The 8 candidates are crystals of three elements, and the aim is a band gap of 1.13 eV within 0.09 eV. Calculations use HSE12 in VASP, one candidate per run. The geometries used here come from an earlier relaxation with r2SCAN. Each candidate's mean atomic mass is known from the start. The values are as follows.

```
candidate  structure  mean atomic mass (u)
RhPSe          P2_13                  71.0
MgBi2O6         Cmmm                  59.8
Ag3PSe4       Pmn2_1                  83.8
SrPt2O6        P-31m                  63.8
Nb2MoO8         Cmm2                  37.3
BaBe2P2       I4/mmm                  43.5
Si7PbC8        F-43m                  31.2
Si3GeC4         P3m1                  25.6
```

Earlier results for crystals of three elements show that those with a higher mean atomic mass mostly have a smaller band gap. This was used to guide the choice.

MgBi2O6 is calculated first. Its band gap comes out as 0.68 eV.

Since the last value falls short of the target, a candidate with a lower mean atomic mass is chosen. Nb2MoO8 (37.3 u) gives 2.91 eV.

Too high. Next comes BaBe2P2, whose mean atomic mass is higher (43.5 u). Result: 1.07 eV.

The target of 1.13 eV is met by this crystal. The search is complete after three runs.